This search covers 10 crystals that contain tellurium. We seek a density of 6.39 g/cm³ within 0.05 g/cm³. Each candidate is calculated in turn with LDA in VASP.

The mean atomic mass is known for every candidate. It is listed below.

| candidate | structure | mean atomic mass (u) |
|---|---|---|
| Mg2TeS | P3m1 | 52.1 |
| Ge3TeS2 | I4/mmm | 68.3 |
| YAgTe2 | I-42d | 113.0 |
| RbYTe2 | R-3m | 107.4 |
| MgCdTe2 | P4/mmm | 98.0 |
| ReMoTe2S2 | P-6m2 | 100.2 |
| Cd3HgTe3S | R3m | 119.1 |
| Cd3TeS2 | P3m1 | 88.2 |
| Ga4Te3S3 | Immm | 75.8 |
| ZnCd3Te4 | Cm | 114.1 |

The choice follows a trend from earlier results for crystals that contain tellurium: where the mean atomic mass is higher, the density is mostly higher. We start with Ge3TeS2. It gives 5.38 g/cm³. Below the target, the search moves to a higher mean atomic mass and takes Ga4Te3S3 (75.8 u). This gives 5.99 g/cm³. The last two results suggest, by a linear estimate, a mean atomic mass of about 80.7 u. Cd3TeS2 is closest among those left, at 88.2 u. It yields 5.45 g/cm³. The result for Cd3TeS2 moved away from the target, against the rule of thumb. So mean atomic mass is not all that counts. The search goes on. Since the value is too low, we try RbYTe2. Its mean atomic mass of 107.4 u is higher. The result is 5.14 g/cm³. For RbYTe2, the value went the wrong way. The mean atomic mass alone does not decide the result. We continue. Since the value is too low, we try Cd3HgTe3S. Its mean atomic mass of 119.1 u is higher. The result is 6.42 g/cm³. The tolerance is met. The search is complete after five runs.